### Screening crystals that contain caesium for a target volume per atom

Among 9 crystals that contain caesium, one with a volume per atom of 39.816 Å³ within 0.300 Å³ is sought. SevenNet-l3i5+D3(BJ) calculations in SevenNet 0.13.0, one candidate at a time.

Already known mean atomic mass per candidate:

\begin{tabular}{lrr}
\hline
candidate & structure & mean atomic mass (u) \\
\hline
Cs3MgCl5 & I4/mcm & 66.7 \\
Cs2TlBiBr6 & Fm-3m & 115.9 \\
Cs3RbO2 & R-3m & 86.0 \\
CsRb5Au2Ge8 & Pmm2 & 96.0 \\
Cs2NaLaBr4Cl2 & I4/mmm & 81.8 \\
Cs2ZnCdO3 & Pc & 70.2 \\
Cs2CaH2Cl2 & P4/mmm & 54.1 \\
Cs2SnPbBr3Cl3 & Pm & 93.8 \\
Cs2SnI4Cl2 & I4/mmm & 107.0 \\
\hline
\end{tabular}

For crystals that contain caesium, earlier results link a higher mean atomic mass mostly to a larger volume per atom. The choice of candidates follows this.

Cs2SnPbBr3Cl3 first. Its volume per atom comes out as 36.504 Å³. Since the target is undershot, the next candidate is CsRb5Au2Ge8, whose mean atomic mass is higher at 96.0 u, and it returns 32.535 Å³. The result for CsRb5Au2Ge8 runs against the rule of thumb, showing that more than mean atomic mass matters. The search continues. Since the target is undershot, the next candidate is Cs2TlBiBr6, whose mean atomic mass is higher at 115.9 u, and it returns 42.057 Å³. Linear estimate: mean atomic mass of about 111.2 u. Closest remaining candidate Cs2SnI4Cl2 (107.0 u) gives 39.767 Å³. Close enough to 39.816 Å³, so this is the crystal sought.